Progress on adjusting biaxial strain in the (10-10) plane to bring the density of Sc2InN3 (P-3m1) to a target value

The question for Sc2InN3 (P-3m1) is at which biaxial strain in the (10-10) plane its density reaches 5.960 g/cm³, within 0.020 g/cm³. We answer it with PET-OMAD-S calculations in UPET. The available settings are -2, -1, 0, +1 and +2 %, and any answer must come from this list.

At 0 %, the starting point, the result is 5.882 g/cm³. Our current value was too low. Physics helps here: stretching a crystal usually lowers its density. That fixes the side of the next setting, −2 %, and the run there gave 6.055 g/cm³. A straight line through the last two runs reaches the target at about −0.9 %. The nearest setting available is −1 %, and it gives 5.968 g/cm³. That result falls inside the tolerance, and the search ends after three runs.